### The density of crystals that contain molybdenum and the search for a target value

A density of 8.431 g/cm³ is wanted, within 0.300 g/cm³. The candidates are 12 crystals that contain molybdenum. Each is calculated in turn, with PBE in SIESTA 5.4.2. The mean atomic mass of each candidate is available beforehand. It is shown here.

| candidate | structure | mean atomic mass (u) |
|---|---|---|
| WMo2N3 | P-3m1 | 69.63 |
| Cu5Mo | R-3c | 68.95 |
| Re3Mo | Pmm2 | 163.65 |
| Ir3Mo7 | P3m1 | 124.83 |
| HfMo2N3 | P-6m2 | 68.74 |
| CrMoC | P3m1 | 53.32 |
| TiMoN2O2 | C2/m | 33.97 |
| MoAs | I4_1md | 85.44 |
| MoPbO3 | cubic perovskite | 70.23 |
| VMoN2 | Imm2 | 43.73 |
| Nb2WMoO8 | Pmmm | 49.47 |
| AgMo | Cmme | 101.91 |

The choice is guided by earlier results for crystals that contain molybdenum. In these, a higher mean atomic mass mostly went with a higher density.

1. The first candidate is VMoN2. Its density comes out as 7.667 g/cm³.
2. Too low a value is found. Next comes CrMoC, whose mean atomic mass is higher, at 53.32 u. The result is 7.864 g/cm³.
3. The last two results are joined by a straight line. It meets the target near a mean atomic mass of 80.92 u. So MoAs is taken, at 85.44 u, and gives 8.520 g/cm³.

The target of 8.431 g/cm³ is met by this crystal. The search stops here.